This search determines the strain along [100] under uniaxial stress that gives MgZnCdO3 (Imm2) a band gap of 0.733 eV within 0.006 eV. Each run is a WC calculation in FLEUR. The calculations use geometries relaxed earlier with PBE. No runs can be made at settings other than -3, -1.5, 0, +1.5 and +3 %.

The first run, at 0 %, gives 0.678 eV. Since the result is too low and the direction of change is unknown from one point, a run at -3 % is added. It yields 0.612 eV. From a straight line through the two latest points, the target lies at about +2.5 %. At +3 %, the nearest setting, the result is 0.733 eV. The value falls inside the tolerance, which ends the search.

For reference, all runs are tabulated below in the order of execution.

| strain (%) | band gap (eV) |
|---|---|
| 0 | 0.678 |
| -3 | 0.612 |
| 3 | 0.733 |